**Finding the strain along [010] under uniaxial stress that gives In2TeSe (Cm) the wanted band gap**

This search looks for the strain along [010] under uniaxial stress that gives In2TeSe (Cm) a band gap of 0.423 eV, within 0.004 eV. All runs use PBE+D3(BJ) in the unnamed plane-wave code. Runs can only be done at the following settings: -2.4, -1.6, -0.8 and 0 %.

The first result, at -1.6 %, is 0.371 eV. The value is too low, but one run does not show the direction. We try 0 % next and get 0.430 eV. The target sits between -1.6 % and 0 %, so we go to -0.8 % and get 0.411 eV. The search ends without a match. The target of 0.423 eV lies between the results for -0.8 % and 0 %, which are neighbouring settings, but neither result is within the tolerance. The closest is 0 % with 0.430 eV. A straight line between the two results would reach the target at about -0.29 %.